**Which of the crystals of space group P-6m2 has the wanted elastic constant C33?**

We search 10 crystals of space group P-6m2 for an elastic constant C33 of 155 GPa, within 30 GPa, calculating one candidate at a time with MACE-MPA-0 in MACE 0.3.16. Previous calculations supply the mean nearest-neighbour distance for all candidates, which the table shows.

| candidate | mean nearest-neighbour distance (Å) |
|---|---|
| Ba6GeTeN2 | 2.91 |
| ZrHfW2N4 | 2.20 |
| La4P2S3 | 2.87 |
| TaVBe2C2 | 1.95 |
| HfTaWC | 2.37 |
| LuGaGe | 2.64 |
| W2Mo3N5 | 2.17 |
| BaCaO2 | 2.57 |
| WMo2N3 | 2.17 |
| Lu2Se2S | 2.73 |

For crystals of space group P-6m2, earlier results link a larger mean nearest-neighbour distance to a lower elastic constant C33 in most cases. We let this steer the search.

1. Our first choice, WMo2N3, yields 897 GPa.
2. Too high. A larger mean nearest-neighbour distance should help, so we try Ba6GeTeN2 (2.91 Å) and get 43 GPa.
3. Joining the last two results with a straight line, we expect the target near a mean nearest-neighbour distance of 2.81 Å. The nearest candidate left is La4P2S3, with 2.87 Å. It yields 99 GPa.
4. Too low. A smaller mean nearest-neighbour distance should help, so we try Lu2Se2S (2.73 Å) and get 155 GPa.

This crystal meets the requirement, and we end the search.